**Searching films that contain tin for a given electron affinity**

We have 8 films that contain tin and want the one whose electron affinity is 5.53 eV, give or take 0.08 eV. Using r2SCAN in VASP, we compute the electron affinity candidate by candidate.

Earlier calculations give us the mean nearest-neighbour distance of every candidate, listed below.

| candidate | crystal structure | film | mean nearest-neighbour distance (Å) |
|---|---|---|---|
| GeSnTe2(010) | Cm | 8.6 Å | 2.827 |
| GeSnN2(010) | Ima2 | 11.5 Å | 1.921 |
| SnS2(110) | I-42d | 8.1 Å | 2.339 |
| Ge3Sn2Te4Se(11-20) | R3m | 8.5 Å | 2.758 |
| Sn4PbSe5(110) | I4/mmm | 6.0 Å | 2.729 |
| ZnSnAs2(110) | I-42d | 8.3 Å | 2.485 |
| GeSnO4(001) | I4_1/a | 5.4 Å | 1.830 |
| SnPb2Se3(11-20) | P-3m1 | 8.6 Å | 2.808 |

Earlier results for films that contain tin show that those with a larger mean nearest-neighbour distance mostly have a smaller electron affinity. We use this to guide the choice. Our first calculation, for Sn4PbSe5(110), gives 3.18 eV. Below the target, so we choose GeSnN2(010), whose mean nearest-neighbour distance of 1.921 Å is smaller, and obtain 3.71 eV. Too low, so we move to a smaller mean nearest-neighbour distance and try GeSnO4(001) (1.830 Å), which gives 6.12 eV. Let's close this search. Our rule and the runs so far tell us the right crystal should sit between 1.830 Å and 1.921 Å in mean nearest-neighbour distance. There is no remaining candidate in that interval. Of everything we computed, GeSnO4(001) came closest, with 6.12 eV.